Search over biaxial strain in the (0001) plane for a chosen density of GaMo2C (P6_3/mmc)

This search looks for the biaxial strain in the (0001) plane at which the density of GaMo2C (P6_3/mmc) hits 8.513 g/cm³ to within 0.010 g/cm³, using PET-OMat-S as implemented in UPET. Calculations can be done at -0.75, 0, +0.75 and +1.5 %, and at no other setting.

A first calculation at 0 % yields 8.444 g/cm³. Our last value was too low, and since stretching a crystal usually lowers its density, we know where to look next. The run at -0.75 % gives 8.510 g/cm³. The result lies within the tolerance, and we stop the search at this point.